Target for this series: a band gap of 7.657 eV for Li2O (antifluorite), within 0.010 eV, by adjusting the biaxial strain in the (001) plane. Calculations are done with mBJ in VASP 6.6.1. All calculations start from geometries relaxed with PBEsol. Calculations could be carried out only at the following settings: -2, -1, 0, +1 and +2 %.

The series began at 0 %, with a result of 7.503 eV. The value falls short of the target, and one run alone does not indicate the direction. A second run at +1 % gave 7.335 eV. According to a linear estimate based on the last two runs, the target lies at about -0.9 %. The nearest possible setting is -1 %, and it gave 7.628 eV. The last step went in the right direction but not far enough. The next run, at -2 %, gave 7.657 eV. This result falls within the accepted tolerance around the target of 7.657 eV. No further setting was tested.

The table below records each of these runs in the sequence in which it was performed.

| strain (%) | band gap (eV) |
|---|---|
| 0 | 7.503 |
| 1 | 7.335 |
| -1 | 7.628 |
| -2 | 7.657 |